**Finding the biaxial strain in the (0001) plane that gives HfSe2 (CdI2 type) a wanted density**

We look for the biaxial strain in the (0001) plane that brings the density of HfSe2 (CdI2 type) to 7.650 g/cm³, allowing a deviation of 0.040 g/cm³. The runs are rev-vdW-DF2 calculations carried out in CP2K. Here the available settings are -4.5, -3, -1.5 and 0 %, and results exist for no others.

A first calculation at 0 % yields 7.375 g/cm³.

We know that stretching a crystal usually lowers its density. With the value so far too low, this tells us to continue with -1.5 %, and that run yields 7.546 g/cm³.

The linear estimate from the last two runs is about -2.4 %, so the next run is at the nearest available setting, -3 %. It gives 7.731 g/cm³.

The target of 7.650 g/cm³ lies between the results for -3 % and -1.5 %, which are neighbouring settings, yet neither result is within the tolerance. The closer of the two is -3 %, with 7.731 g/cm³, and a straight line between the two results reaches the target at about -2.3 %.